## Entropy at 298 K of ZnPt (P4/mmm) as a function of pressure

Calculations with PET-OMAD-S, performed in UPET, are used to determine the pressure at which ZnPt (P4/mmm) attains an entropy at 298 K of 36.40 J/(K·mol of atoms), within 0.10 J/(K·mol of atoms). No settings other than 0, 2.5, 5 and 7.5 GPa are accessible to calculation.

At 0 GPa, the first run yields 37.81 J/(K·mol of atoms). At the limit of the range the value obtained was higher than required. The search therefore moves inward to 5 GPa, for which the calculation gives 36.38 J/(K·mol of atoms).

This result lies within the tolerance, and the search ended. Interpolation between the runs places exactly 36.40 J/(K·mol of atoms) at about 4.93 GPa.